**Minimum direct gap across crystals of four elements: a targeted search**

The question is which of 12 crystals of four elements reaches a minimum direct gap of 0.4 eV to within 0.1 eV. Candidates are calculated one after another with r2SCAN in the unnamed code. The table below lists the volume per atom of each candidate, taken from earlier calculations.

```
candidate,structure,volume per atom (Å³)
Zr2TiSiO8,Cmmm,10.920
Ta2NbAsO10,Pm,13.234
YAl2GaN4,I4/mmm,10.561
ScAlAg2O4,P-3m1,12.379
SrTi2SnO6,P4/mmm,11.971
Al2In3SbAs4,Cm,27.379
Al3Ga3Sb5As,P3m1,28.032
AlGaBP3,P3m1,17.493
SiGeSn2O8,I-4m2,10.992
MgAl2SnO6,R32,9.521
GaCu2BSe4,I-4,19.294
HgPbTeSe,P3m1,38.026
```

Earlier work on crystals of four elements shows that a larger volume per atom is mostly found together with a smaller minimum direct gap, and this is used to direct the search.

YAl2GaN4 is calculated first, giving a minimum direct gap of 2.3 eV.

This is too high, so a crystal with a larger volume per atom is taken next: Al3Ga3Sb5As, with 28.032 Å³. It gives 0.4 eV.

The crystal sought has thus been found, and the search is complete.